This search concerns ZnS (wurtzite): which biaxial strain in the (0001) plane gives an in-plane stress of -1.62 GPa, within 0.30 GPa? Each run is a Stillinger-Weber calculation in LAMMPS. Only the settings -2.4, -1.2, +1.2 and +2.4 % are available, so the search is limited to these values.

First setting: +2.4 %. Result: 2.34 GPa. The current value is too high. From physics, more stretching needs more tensile stress. That points us to -1.2 %, and the run gives -1.51 GPa. That is within the tolerance, and the search ends after two runs.